The biaxial strain in the (001) plane is sought at which the strain normal to the plane of Ba2Bi2O5 (P2_1/c) comes to -2.1 % (tolerance 0.2 %). Method: PBE in VASP. Runs can be made at -2.4, -1.2, +1.2 and +2.4 % only.

A first run at -1.2 % yields 1.0 %.

Because a crystal that is stretched in a plane usually gets thinner across it, a value that is too high calls for +2.4 %. Result: -2.0 %. This lies within the tolerance. Done after two runs.